## Selection of crystals of 5 elements by effective electron mass

Calculations with PBEsol in VASP are used to search 9 crystals of 5 elements for an effective electron mass of 0.420 mₑ, within 0.040 mₑ. One candidate is calculated at a time. Earlier calculations provide the band gap for each candidate. These values are given in the following table.

```
candidate       structure  band gap (eV)
MgZnCdHgS4             P3           1.05
HfTiZn2Cu4Se8          C2           0.73
Mg2Zn3CdTe2Se4         Cm           0.73
Sr3TaAl3Si2O14       P321           4.64
Zn2Cd3TeSeS3           P1           0.78
YSc3Si6N8O6            Cm           2.45
Cs2Ag4IBrCl4           Pm           2.08
Mg3Zn3CdHg5S12       P31m           0.71
Mg2Sc2AlGaO8           Pm           3.63
```

Previous results for crystals of 5 elements suggest that a larger band gap is mostly accompanied by a larger effective electron mass. The next candidate is chosen on this basis. For Mg3Zn3CdHg5S12, the first candidate, the calculated effective electron mass is 0.105 mₑ. The result lies below the target, so YSc3Si6N8O6 is taken next because of its larger band gap of 2.45 eV. It gives 1.008 mₑ. From a straight line through the previous two results, the target should lie at a band gap of about 1.32 eV. The nearest remaining crystal, MgZnCdHgS4 at 1.05 eV, gives 0.135 mₑ. To raise the result, the next crystal has a larger band gap: Cs2Ag4IBrCl4, at 2.08 eV. Its calculation gives 0.444 mₑ. This crystal matches the target of 0.420 mₑ within the tolerance. The search ends after four runs.